Runs with PBE in the unnamed code determine at which strain along [100] under uniaxial stress the density of SnPb3Se2S2 (Pmmm) comes to 7.130 g/cm³, within 0.004 g/cm³. Runs can be made at -3, -2, -1 and 0 % and at no other settings.

The first run, at 0 %, gives 7.101 g/cm³. The current value is too low, and stretching a crystal usually lowers its density. The search therefore moves to -2 %, which yields 7.159 g/cm³. Fitting a straight line to the last two runs puts the target near -1.0 %. At -1 %, the nearest available setting, the result is 7.130 g/cm³. This satisfies the target within tolerance, and the search ends.